## Screening crystals of space group P3m1 that contain carbon by lattice parameter a

Which of 14 crystals of space group P3m1 that contain carbon has a lattice parameter a of 3.2477 Å, to within 0.0300 Å? The lattice parameter a is calculated with r2SCAN+rVV10 in VASP, one candidate at a time.

Below are the candidates and their already known mean atomic mass.

\begin{tabular}{lr}
\hline
candidate & mean atomic mass (u) \\
\hline
GePbC2 & 76.0 \\
Hf2NbC2N & 81.3 \\
SiGe3C2 & 45.0 \\
ZrSi3Ge2C2 & 43.1 \\
GeC & 42.3 \\
Zr5TaC4 & 68.5 \\
SiPb3C2 & 112.3 \\
Si3SnPbC3 & 55.8 \\
Ge2Sn3Pb3C4 & 97.6 \\
SiSn3C2 & 68.0 \\
Si4Ge3Sn2C3 & 50.3 \\
GeSn6C5 & 70.4 \\
HfSi2C3 & 45.1 \\
TiPbC2 & 69.8 \\
\hline
\end{tabular}

Among crystals of space group P3m1 that contain carbon, a higher mean atomic mass has mostly gone with a larger lattice parameter a in earlier results. The search uses this as a guide, within crystals of space group P3m1 that contain carbon. Starting with Ge2Sn3Pb3C4, the result is 3.6601 Å. Since the value is too high, Si3SnPbC3 is chosen for its lower mean atomic mass of 55.8 u. Its result is 3.1210 Å. Joining the last two points with a straight line gives a mean atomic mass near 65.6 u. SiSn3C2, with 68.0 u, is nearest among the rest and gives 3.2543 Å. This is the crystal in question, and the search ends.